### Tuning the mean nearest-neighbour distance of ZrTi3O8 (P-4m2) by biaxial strain in the (110) plane

The task in this entry is to find the biaxial strain in the (110) plane at which the mean nearest-neighbour distance of ZrTi3O8 (P-4m2) comes to 1.9795 Å, with a tolerance of 0.0008 Å. I use PBE in VASP. I can only run calculations at the following settings: -3.6, -2.4, -1.2 and 0 %.

The run at -3.6 % comes first and gives 1.9640 Å. With the value too low at this point, I use the fact that stretching a crystal usually moves its atoms apart. Accordingly I run -2.4 % next, which gives 1.9716 Å. A straight line through the last two runs reaches the target at about -1.2 %. The nearest setting available is -1.2 %, which gives 1.9776 Å. That moved toward the target without reaching it. I continue in the same direction to 0 % and get 1.9818 Å. No available setting meets the target. The neighbouring settings -1.2 % and 0 % give results on either side of 1.9795 Å, and neither is close enough. I report -1.2 % as the closest, with 1.9776 Å, and estimate by linear interpolation that the target would be reached at about -0.7 %.